## Finding the biaxial strain in the (10-10) plane that gives ZrNb5N6 (R32) the wanted volume per atom

Which biaxial strain in the (10-10) plane gives ZrNb5N6 (R32) a volume per atom of 11.072 Å³, within 0.030 Å³? Calculations with PBEsol in Quantum ESPRESSO 7.5 will tell us. Before guessing, remember that the setting can only be 0, +1.5, +3 and +4.5 %, because those are the runs we are able to do.

Our first run is at +1.5 %, and it returns 10.843 Å³.

So far the result is too low. We know that stretching a crystal usually gives it more volume. That points us to +3 %, which comes out at 11.068 Å³.

That is within the tolerance, so we stop.